I was looking for one among 17 films that contain indium with a surface energy of 1.16 J/m², to within 0.04 J/m². Each candidate was calculated in turn in the unnamed plane-wave code using r2SCAN. For each candidate, the mean nearest-neighbour distance from earlier calculations is shown in the table.

```
candidate         crystal structure    film  mean nearest-neighbour distance (Å)
ScAl2InO6(001)               P2_1/c   5.1 Å                                1.851
Al3InN4(11-20)                 P3m1   8.0 Å                                1.874
In4AsP3(11-20)                 P3m1  10.5 Å                                2.544
InCdSbS(11-20)                  R3m   4.4 Å                                2.560
In3P2N(11-20)                  P3m1   7.9 Å                                2.318
Ga2In3As5(100)                 Imm2   8.4 Å                                2.514
GaIn4Sb5(100)                 I-4m2   7.0 Å                                2.784
AlInCu2O4(10-10)              P-3m1   5.3 Å                                1.866
InSb(001)                      Pa-3   7.9 Å                                2.808
Al2In2S5O(100)                   C2  13.6 Å                                2.217
AlGaIn4As6(010)                  Cm  18.9 Å                                2.521
In2BAs3(100)                   Imm2   3.9 Å                                2.209
Al2In2P3N(11-20)               P3m1   5.8 Å                                2.252
In5Ag2(100)                    C2/m   5.0 Å                                2.999
GaInAsN(11-20)                  R3m   3.8 Å                                2.038
InNiAg(100)                    I4mm   9.4 Å                                2.558
ZnAlInO4(11-20)                 R3m   8.2 Å                                1.902
```

I relied on a trend seen in earlier results for films that contain indium: a larger mean nearest-neighbour distance mostly came with a lower surface energy. First I calculated GaInAsN(11-20). Its surface energy was 0.58 J/m². Too low, so I moved to a smaller mean nearest-neighbour distance and tried ScAl2InO6(001), whose mean nearest-neighbour distance is 1.851 Å. The result was 1.13 J/m². With this crystal inside the tolerance, the search was complete after two runs.